Question: which of 13 films that contain sulfur has an ionisation energy of 6.57 eV, within 0.07 eV? The ionisation energy is calculated with PBEsol in GPAW, one candidate at a time.

Earlier calculations give the mean nearest-neighbour distance of each candidate:

```
candidate          crystal structure                    film  mean nearest-neighbour distance (Å)
Sn2TeS(11-20)                   R-3m                   4.3 Å                                2.696
Cd2HgSe2S(100)                  Imm2                   8.5 Å                                2.542
BaS2(010)                       C2/c                   7.0 Å                                2.420
GeS(11-20)                       R3m                   5.6 Å                                2.346
MgCdTeS(11-20)                   R3m                   6.5 Å                                2.504
LiAlS2(11-20)                   P3m1                   9.4 Å                                2.234
LiGaS2(11-20)                   P3m1                   3.8 Å                                2.233
TiSnS4(110)                     Imma                   5.0 Å                                2.345
Ti3Sn3Se2S10(110)                  –  8 Å, Se at the surface                                2.403
AlGa2InS6(010)                    Cm                   5.5 Å                                2.271
Zn2SeS(010)                       Cm                   3.9 Å                                2.274
Zn4Te2SeS(11-20)                P3m1                   8.2 Å                                2.415
GeSn2Te2S(11-20)                P3m1                   6.3 Å                                2.663
```

For films that contain sulfur, earlier results indicate that the ionisation energy is mostly lower where the mean nearest-neighbour distance is larger. The search uses this to decide which candidate to try.

First candidate: GeS(11-20), with 4.65 eV. Too low, so the search moves to a smaller mean nearest-neighbour distance. LiGaS2(11-20) has 2.233 Å and gives 6.57 eV. This is the one that was looked for, with the target of 6.57 eV met.